Search among crystals that contain silicon for a crystal with a given shear modulus

Which of 12 crystals that contain silicon has a shear modulus of 134.65 GPa within 5.00 GPa? The shear modulus is calculated with PET-MAD-S 1.6 in UPET, one candidate at a time. The table lists the volume per atom of each candidate from previous calculations.

| candidate | structure | volume per atom (Å³) |
|---|---|---|
| TaWSi2Ge2 | P4mm | 14.6 |
| Ca2Cd6SiGe | P4mm | 23.3 |
| Zr4Si7Ge | Cm | 17.0 |
| Si2Ge3Pb | Imm2 | 24.3 |
| Si5Sn | P2_1/m | 22.3 |
| Zn4SiGeSn2N8 | P1 | 12.1 |
| Si5SnC6 | P3m1 | 11.3 |
| SrZnSi3 | I4mm | 19.0 |
| Si2GeSn2 | R3m | 26.5 |
| W3MoSi8 | Cmmm | 13.3 |
| SiGe7 | P-43m | 22.5 |
| Si5SnC6 | Pm | 11.2 |

Earlier results for crystals that contain silicon show that those with a larger volume per atom mostly have a lower shear modulus, which guides the choice.

The search begins with Si2Ge3Pb, with a shear modulus of 35.70 GPa.

This is too low, so a crystal with a smaller volume per atom follows: TaWSi2Ge2 (14.6 Å³), which gives 143.48 GPa.

A straight line through the last two results puts the target at a volume per atom of about 15.4 Å³. Of those left, Zr4Si7Ge (17.0 Å³) comes nearest and gives 88.30 GPa.

The search ended with no match. The guiding rule and the results so far place the volume per atom of the wanted crystal between 14.6 Å³ and 17.0 Å³. No untried candidate lies in this interval. Closest result: TaWSi2Ge2, with 143.48 GPa.